Goal: the share of Be replaced by Mg that brings the bulk modulus of Be (hcp) to 100.3 GPa, within 4.0 GPa. Each run is a calculation with PBEsol in VASP. The setup allows runs at 0, 12.5, 75 and 100 %, with no settings in between or beyond these.

I start at 100 %, which gives 38.0 GPa.

The value from the first run, taken at an end of the range, was too low. The settings left to try all lie on the same side of it. Of these, 75 % is next, with a result of 48.5 GPa.

Closer, but not there yet. I continue to 0 % and get 124.4 GPa.

A straight line through the last two runs reaches the target at about 24 %. The nearest available setting is 12.5 %, which gives 99.8 GPa.

The result is within the tolerance, so no further runs are needed. The search took four runs in total.